Adjusting biaxial strain in its plane to reach a specified band gap in PbSe (single layer)

The aim is to find the biaxial strain in its plane at which PbSe (single layer) has a band gap of 1.181 eV, within 0.010 eV. Each run is a PBEsol calculation in GPAW. Runs are possible at 0, +1.2, +2.4 and +4.8 % only.

At 0 %, the result is 1.113 eV.

The value from the first run, taken at a range limit, is under the target. The search continues on the one open side with +1.2 %, which gives 1.179 eV. That meets the target of 1.181 eV. Search complete.